Finding a given maximum zone-centre phonon frequency without LO shift among crystals that contain iridium

We look for a maximum zone-centre phonon frequency without LO shift of 402.8 cm⁻¹, within 10.0 cm⁻¹, among 12 crystals that contain iridium. Each candidate gets its own SevenNet-0 calculation in SevenNet 0.13.0. Each candidate's mean atomic mass is already available. The table shows it:

| candidate | mean atomic mass (u) |
|---|---|
| Ti2IrRuO8 (Cmm2) | 43 |
| CoIrSi2 (Pmn2_1) | 77 |
| Al5Ni3CuIr (P4mm) | 57 |
| Co2IrSi6 (P-3m1) | 53 |
| Co2IrSi6 (I4/mmm) | 53 |
| Al4NiRhIr2 (P4mm) | 82 |
| TiIr2RuO8 (Cmm2) | 55 |
| Cd8Ni3Ir3 (C2/m) | 118 |
| NbAlCoIr (P4mm) | 93 |
| HfIrSi2 (Pmn2_1) | 107 |
| ZrVIrSi2 (I-4m2) | 78 |
| NiIr3Si4 (Pm) | 93 |

Earlier work on crystals that contain iridium links mean atomic mass to maximum zone-centre phonon frequency without LO shift. A higher mean atomic mass mostly comes with a lower maximum zone-centre phonon frequency without LO shift. The choice of candidates follows this.

For the first candidate, NiIr3Si4, the maximum zone-centre phonon frequency without LO shift is 350.2 cm⁻¹.

The result is below the target, so we pick a crystal with a lower mean atomic mass. This is ZrVIrSi2, with 78 u. It yields 496.9 cm⁻¹.

Too high. Next comes Al4NiRhIr2, whose mean atomic mass is higher at 82 u. Its result is 403.2 cm⁻¹.

Its result lies within the tolerance of the target value, 402.8 cm⁻¹. This crystal is the one sought.